This search covers 11 crystals that contain carbon. The goal is a density of 10.50 g/cm³ within 0.30 g/cm³, and candidates are calculated one after another using SevenNet-0 in SevenNet. Each candidate's mean atomic mass is known beforehand and appears in the table below.

| candidate | mean atomic mass (u) |
|---|---|
| MgPbB4C4 (P2/m) | 32 |
| Hf2InC (P6_3/mmc) | 121 |
| WSiC2 (Pmc2_1) | 59 |
| Mn3InC (Pm-3m) | 58 |
| Mn2FeSnC (P4/mmm) | 59 |
| Hf2TiC3 (P-3m1) | 73 |
| TaMoC2 (P4/mmm) | 75 |
| Hf4AlGaC2 (P-6m2) | 104 |
| Zr2CN (C2/m) | 52 |
| Hf2Nb3CN4 (Immm) | 70 |
| Cs2CdFeC6N6 (Fm-3m) | 37 |

For crystals that contain carbon, previous results indicate that the density mostly rises with the mean atomic mass: a higher mean atomic mass tends to mean a higher density. The choice of candidate follows this trend. We start with Hf2InC. It gives 11.23 g/cm³. That is above the target, so the next candidate should have a lower mean atomic mass: Hf4AlGaC2, whose mean atomic mass is 104 u. It gives 10.33 g/cm³. This is close enough to the target, and the search among the candidates ends here after two runs.